A search among crystals that contain zinc for a given minimum direct gap

Which of 14 crystals that contain zinc has a minimum direct gap of 3.764 eV, within 0.100 eV? To find out, we calculate the minimum direct gap for one candidate after another with HSE06@PBE in GPAW 26.7.0. These calculations start from structures that had already been relaxed with r2SCAN. We already have the mean atomic mass for all candidates, and it is listed here.

```
candidate     structure  mean atomic mass (u)
Zn2CdSeS2          P3m1                 64.38
Zn6Te4SeS            P3                 84.48
MgZn5O6            P3m1                 37.27
ZnCd3HgTe4Se       C222                119.26
MgZnO2             P4mm                 30.42
ZnGe2O5             P-1                 36.33
MgZn4O5            Imm2                 36.58
RbZn2BO3F2          R32                 34.78
MgZnSi2O6            Cm                 24.18
Cs3ZnBr5         I4/mcm                 95.96
ZnCd3Se4           P2_1                 89.81
ZnAl2GeN4            Pm                 31.00
Zn3CdTe2Se2          Pm                 90.21
Mg3ZnS4          P4/mmm                 33.32
```

The choice is guided by a pattern seen in earlier results for crystals that contain zinc: a higher mean atomic mass mostly comes with a smaller minimum direct gap.

A first calculation for Zn3CdTe2Se2 gives a minimum direct gap of 1.416 eV. Below target. A candidate with a lower mean atomic mass is taken: MgZn5O6, mean atomic mass = 37.27 u, giving 2.812 eV. Below target. The next choice is MgZnSi2O6, with a lower mean atomic mass of 24.18 u. Its result is 3.771 eV. This is the crystal we were looking for, so the search ends here, after three runs.